## Screening crystals of two elements by density

Here the task is to find, among 12 crystals of two elements, a crystal whose density is 8.18 g/cm³, with a tolerance of 0.40 g/cm³. Each candidate is calculated separately with HISS, running the unnamed code. The following table gives the mean atomic mass of the candidates, which is known beforehand.

```
candidate          mean atomic mass (u)
CuPt8 (I4/mmm)                    180.5
TaPd5 (C2/m)                      118.8
Zr5Se4 (I4/m)                      85.8
GaCo (CsCl type)                   64.3
ZnS (zinc blende)                  48.7
NbRu3 (P6_3/mmc)                   99.0
TiSi2 (Fddd)                       34.7
ZrN (rock salt)                    52.6
ScCo (CsCl type)                   51.9
RuSi (Pnma)                        64.6
NbSe (NiAs type)                   85.9
ScN (P4_2/mnm)                     29.5
```

Within crystals of two elements, earlier results point to a trend: the mean atomic mass and the density mostly increase together. I choose the next candidate with this in mind.

1. I start with ZnS, whose density comes out at 4.13 g/cm³.
2. That is too low, so I turn to a crystal with a higher mean atomic mass: Zr5Se4, at 85.8 u. It gives 6.52 g/cm³.
3. A linear estimate from the last two runs gives a mean atomic mass of about 111.6 u. The closest candidate still available is TaPd5, at 118.8 u, and it comes out at 13.14 g/cm³.
4. A straight line through the last two results puts the target at a mean atomic mass of about 94.1 u. Of the crystals left, NbRu3 comes nearest, at 99.0 u, and it gives 11.64 g/cm³.
5. Since the value lies above the target, I choose a crystal with a lower mean atomic mass. This is NbSe (85.9 u), which gives 8.25 g/cm³.

NbSe meets the target of 8.18 g/cm³ with 8.25 g/cm³, after five runs.